The question is which of 13 films that contain sulfur reaches an ionisation energy of 5.556 eV, within 0.100 eV. Each candidate is calculated in turn, with HSE06@PBE in GPAW. The crystal structures were relaxed beforehand with PBEsol, a different method.

The band gap of every candidate is known from earlier calculations:

```json
[
  {"candidate": "ZrSnS4(110)", "crystal structure": "Imma", "film": "5.1 Å", "band gap (eV)": 2.248},
  {"candidate": "ZrS2(001)", "crystal structure": "P2_1/c", "film": "12.4 Å", "band gap (eV)": 2.023},
  {"candidate": "MgCdSeS(11-20)", "crystal structure": "–", "film": "8 Å, Se at the surface", "band gap (eV)": 2.962},
  {"candidate": "Na3LiS4(11-20)", "crystal structure": "P-6m2", "film": "4.3 Å", "band gap (eV)": 2.782},
  {"candidate": "ZnHgS2(11-20)", "crystal structure": "P3m1", "film": "3.9 Å", "band gap (eV)": 3.241},
  {"candidate": "Sn2SeS(100)", "crystal structure": "Pmn2_1", "film": "8.2 Å", "band gap (eV)": 1.537},
  {"candidate": "GaInS2(100)", "crystal structure": "Pmn2_1", "film": "3.8 Å", "band gap (eV)": 1.925},
  {"candidate": "Pb3TeSeS(11-20)", "crystal structure": "P3m1", "film": "4.3 Å", "band gap (eV)": 2.073},
  {"candidate": "Pb2SeS(100)", "crystal structure": "P4/nmm", "film": "8.6 Å", "band gap (eV)": 1.569},
  {"candidate": "In2S3(0001)", "crystal structure": "R-3c", "film": "8.8 Å", "band gap (eV)": 2.686},
  {"candidate": "Si2SO3(0001)", "crystal structure": "–", "film": "7 Å, S at the surface", "band gap (eV)": 4.196},
  {"candidate": "ZnCdSeS(11-20)", "crystal structure": "P3m1", "film": "4.0 Å", "band gap (eV)": 3.537},
  {"candidate": "SnS(110)", "crystal structure": "Pnma", "film": "7.5 Å", "band gap (eV)": 1.577}
]
```

Among films that contain sulfur, a larger band gap mostly goes with a higher ionisation energy, according to earlier results. We use this to choose the next candidate.

The search starts with Sn2SeS(100). Result: 5.449 eV. The result is too low. Next is a crystal with a larger band gap: SnS(110), with 1.577 eV. It gives 5.515 eV. It meets the target of 5.556 eV within the tolerance. The search stops after two runs.